You want to know which of 10 crystals that contain magnesium comes to a formation energy of -2.91 eV/atom, give or take 0.09 eV/atom. I work through them one at a time with LDA in SIESTA 5.4.2.

Earlier calculations give the mean nearest-neighbour distance for each candidate, listed below.

| candidate | mean nearest-neighbour distance (Å) |
|---|---|
| MgHgSe2 (R3m) | 2.5635 |
| MgAu (CsCl type) | 2.7995 |
| MgZrO3 (P4mm) | 2.0112 |
| Mg5Hg3SeS7 (P3m1) | 2.4650 |
| MgHg2PbTe4 (R3m) | 2.8259 |
| MgHgTeSe (R3m) | 2.6603 |
| MgO (P4/nmm) | 1.9735 |
| MgO (P6_3mc) | 1.9652 |
| MgZnCd2S4 (Pm) | 2.3815 |
| Mg3Te2Se (P3m1) | 2.6677 |

The choice follows a trend from earlier results for crystals that contain magnesium: a larger mean nearest-neighbour distance mostly comes with a higher formation energy.

First comes MgZnCd2S4. Its formation energy is -1.00 eV/atom. Since the result lies above the target, I pick MgO (P6_3mc), whose mean nearest-neighbour distance is smaller at 1.9652 Å. It gives -2.92 eV/atom. It falls within the tolerance, so this crystal is the one, found after two runs.